Target: a bulk modulus of 58.57 GPa ± 7.00 GPa, among 9 crystals that contain germanium. Each bulk modulus is calculated individually with PBEsol in the unnamed plane-wave code.

Earlier calculations give the following values of volume per atom for the candidates.

```
candidate     structure  volume per atom (Å³)
Ni2AgGe         Heusler                  12.7
Ag2HgGeSe2S2       Fmm2                  24.1
GeSn2Te4           C2/m                  30.1
FeCoRuGe          F-43m                  12.2
TiWGe             P-62m                  15.4
GePb4              R-3m                  37.3
PtIrSiGe         Pmc2_1                  15.1
Hf2GeN4           I-42d                  12.6
Cd2SiGeAs2P2         C2                  22.8
```

In earlier results for crystals that contain germanium, the bulk modulus is mostly lower where the volume per atom is larger. The search relies on this within these crystals.

The search begins with Cd2SiGeAs2P2, whose bulk modulus is 70.32 GPa. Too high. The next candidate, Ag2HgGeSe2S2, has a larger volume per atom of 24.1 Å³ and gives 59.99 GPa. With this result, the sought crystal is found and the search is complete.